## Setting the maximum atomic spin moment of VPt2Se6 (C2/m) by variation of biaxial strain in the (001) plane

Target for this series: a maximum atomic spin moment of 1.377 μB for VPt2Se6 (C2/m), within 0.006 μB, by adjusting the biaxial strain in the (001) plane. Calculations are done with PBE+D3(BJ) in GPAW 26.7.0. Only the settings -4.5, -3, -1.5 and 0 % were available for the calculations.

The series began at 0 %, with a result of 1.416 μB. Because the first run was made at the extreme setting and its result was too high, the search can proceed in one direction only. The run at -1.5 % followed and gave 1.374 μB. The target is thus met within the tolerance, and the search concludes. For a result of exactly 1.377 μB, interpolation between the runs indicates about -1.39 %.